## Determination of the biaxial strain in the (0001) plane that yields a target density in Cr2AlC (P6_3/mmc)

At which biaxial strain in the (0001) plane does the density of Cr2AlC (P6_3/mmc) come to 5.480 g/cm³, within 0.010 g/cm³? This is determined from CHGNet 0.3.0 calculations carried out in the chgnet package. Runs can be performed at -2, -1, 0, +1 and +2 % and at no other settings.

Starting at 0 %, the calculation returns 5.373 g/cm³. The current value is too low. It is known that stretching a crystal usually lowers its density. The search therefore moves to -1 %, which yields 5.423 g/cm³.

A linear estimate from the last two runs gives about -2.1 %. Since -2 % is the nearest available setting, it is used next, yielding 5.478 g/cm³. The result is within the tolerance, so the search is complete after three runs.

The runs described above are listed below in the order in which they were performed.

```
strain (%)  density (g/cm³)
0                     5.373
-1                    5.423
-2                    5.478
```